The question here is the biaxial strain in the (110) plane at which Zn4CdS5 (I-4m2) attains a density of 4.244 g/cm³, within 0.006 g/cm³, and it is answered by calculations with Stillinger-Weber in LAMMPS 22 Jul 2025. Runs could be performed at 0, +1, +2 and +3 % and at no other settings.

At 0 %, the first run yields 4.282 g/cm³. Here the value was too high, and stretching a crystal usually lowers its density. The next setting chosen on that basis was +2 %, giving 4.208 g/cm³.

Drawing a straight line through the last two results puts the target near +1.0 %, so the next run is at +1 %, the closest setting available. It gives 4.245 g/cm³. Since this is within the tolerance of the target value, the search was complete after three runs.